### Screening crystals of space group Pmm2 for a target maximum zone-centre phonon frequency without LO shift

Objective: one of 11 crystals of space group Pmm2 with a maximum zone-centre phonon frequency without LO shift of 567 cm⁻¹, to within 20 cm⁻¹. Method: GFN1-xTB in tblite 0.8.0, one candidate per run.

The bulk modulus of the candidates, known from previous calculations, is listed below.

| candidate | bulk modulus (GPa) |
|---|---|
| TiW2MoS8 | 56 |
| Al3AsP2 | 70 |
| Si3Ge3PbC | 82 |
| Ga4SbAsP2 | 63 |
| AlGa3SbP3 | 67 |
| B3AsP2 | 159 |
| ZrTaW2S8 | 58 |
| Al3Ga3As2P4 | 63 |
| Al4SbAsP2 | 69 |
| Ge5Sn7 | 64 |
| B4SbAsP2 | 147 |

Among crystals of space group Pmm2, previous calculations indicate that those with a higher bulk modulus mostly have a higher maximum zone-centre phonon frequency without LO shift, which is used to select the next candidate.

For ZrTaW2S8, the first candidate, the calculated maximum zone-centre phonon frequency without LO shift is 401 cm⁻¹. The value falls short of the target. Si3Ge3PbC, whose bulk modulus is higher at 82 GPa, is calculated next. It gives 731 cm⁻¹. The last two points, taken as linear, give a bulk modulus of about 70 GPa for the target. The nearest remaining candidate, Al3AsP2 with 70 GPa, gives 416 cm⁻¹. The search concludes with a negative result. From the values obtained and the guiding rule, the bulk modulus of the sought crystal is bounded by 70 GPa and 82 GPa. No untried candidate falls between these bounds. The closest result, 416 cm⁻¹, was obtained for Al3AsP2, after three runs in total.